Goal: the biaxial strain in the (010) plane that brings the volume per atom of Al3In2P4N (Cm) to 20.36 Å³, within 0.05 Å³. Each run is a calculation with MACE-MPA-0 in MACE 0.3.16. The calculations can be set up at -2, -1, 0, +1 and +2 %, and at no other settings.

The first run, at 0 %, gives 20.12 Å³. The value so far is too low. Since stretching a crystal usually gives it more volume, the next run moves to +1 %, which gives 20.37 Å³. This meets the target of 20.36 Å³ within the tolerance, which ends the search.